**Search among crystals that contain oxygen for a target band gap**

Which of 10 crystals that contain oxygen has a band gap of 2.4 eV, within 0.1 eV? Candidates are calculated one after another with PBE in SIESTA. The table below lists the formation energy of every candidate, as obtained in earlier calculations.

| candidate | formation energy (eV/atom) |
|---|---|
| Zr2HfO6 (P-3m1) | -3.4551 |
| Ba3HfTi2O9 (P4mm) | -3.3137 |
| TaNb3As4O20 (Pm) | -1.7841 |
| CaZnW2O8 (P2) | -2.3247 |
| MgSc4ZnO8 (F-43m) | -3.1848 |
| ScSn2BiO6 (Imm2) | -1.5426 |
| Ca3MgO4 (Pm-3m) | -2.9242 |
| NbSbO4 (Pmn2_1) | -1.9338 |
| Zr2HfVO8 (Pmm2) | -3.0946 |
| RhO2 (I4_1/amd) | -0.6257 |

Earlier results for crystals that contain oxygen show that those with a higher formation energy mostly have a smaller band gap. This is used to guide the choice of candidates. For Ca3MgO4, the first candidate, the band gap comes out as 3.2 eV. This is too high, so a crystal with a higher formation energy is taken next: CaZnW2O8, with -2.3247 eV/atom. It gives 3.1 eV. Too high. A higher formation energy is chosen next, that of NbSbO4 (-1.9338 eV/atom), which yields 2.8 eV. A linear estimate from the last two results places the target near a formation energy of -1.4126 eV/atom. The closest remaining candidate, ScSn2BiO6 at -1.5426 eV/atom, yields 0.0 eV. A straight line through the last two points meets the target at a formation energy of about -1.8779 eV/atom. The nearest remaining crystal is TaNb3As4O20 (-1.7841 eV/atom), which gives 2.3 eV. This crystal is therefore the one that was sought, and the search ends.